**Identifying a crystal with a specified refractive index among crystals of space group I-4m2**

This section reports on a search among 10 crystals of space group I-4m2 for one with a refractive index of 2.9, with a tolerance of 0.1. Each candidate is calculated in turn with PBEsol in the unnamed code. The minimum direct gap of each candidate is known from earlier calculations and is listed below.

```
candidate   minimum direct gap (eV)
AlGa2In2P5                    1.323
Hf2SiGeO8                     4.802
MgZn4Te5                      1.358
Ti2SiGeO8                     2.831
LuScAs2O8                     3.812
AlGa2N3                       2.384
Zn3Be2SeS4                    2.714
Li2MgZrO4                     3.276
ZrTiO4                        2.544
SiGeSn2O8                     1.653
```

Within crystals of space group I-4m2, earlier results suggest that the refractive index is mostly lower where the minimum direct gap is larger. The candidates are chosen with this in mind.

1. The search started from Li2MgZrO4, for which the calculated refractive index is 2.0.
2. The last result is too low, so a crystal with a smaller minimum direct gap was taken next: AlGa2In2P5, with a minimum direct gap of 1.323 eV. It gave 3.2.
3. From a linear estimate through the last two points, a minimum direct gap of about 1.811 eV is expected to meet the target. SiGeSn2O8, with 1.653 eV, lies closest, and it gave 2.1.
4. A straight line through the last two results places the target at a minimum direct gap of about 1.413 eV. Of the remaining candidates, MgZn4Te5 comes nearest, at 1.358 eV, and it gave 2.9.

This identifies the crystal sought, and no further candidates need to be examined.